Which of the 10 films that contain zirconium has an ionisation energy of 6.786 eV, within 0.100 eV, is found by calculating candidates in turn with PBE in VASP 6.6.1.

The following table lists the band gap of each candidate, known from earlier calculations.

\begin{tabular}{lrrr}
\hline
candidate & crystal structure & film & band gap (eV) \\
\hline
MgZrN2(10-10) & R-3m & 4.7 Å & 0.3 \\
ZrHfS4(100) & I-4m2 & 5.1 Å & 1.3 \\
ZrSnSe4(110) & Imma & 5.4 Å & 0.7 \\
BaSrZrHfO6(100) & I-4 & 8.8 Å & 3.5 \\
Zr2Rh2BiSb(11-20) & R3m & 4.5 Å & 0.3 \\
Zr5S2O8(001) & – & 14 Å, S at the surface & 2.2 \\
SrZrO3(001) & Pnma & 5.8 Å & 3.3 \\
ZrHfO4(100) & I-4m2 & 8.1 Å & 3.9 \\
Zr2Ti2SeO7(100) & – & 8 Å, Se at the surface & 2.5 \\
MgZrO3(11-20) & R3c & 10.7 Å & 3.7 \\
\hline
\end{tabular}

Within films that contain zirconium, earlier results show that candidates with a larger band gap mostly have a higher ionisation energy. The next candidate is chosen accordingly.

The search begins with ZrSnSe4(110), which gives 5.645 eV. Too low, so a larger band gap is chosen: Zr2Ti2SeO7(100), at 2.5 eV. Result: 6.961 eV. Linear estimate: band gap about 2.3 eV. Nearest remaining candidate: Zr5S2O8(001), 2.2 eV. Result: 6.843 eV. This crystal meets the target 6.786 eV within the tolerance, so it is the one sought. The search ends after three runs.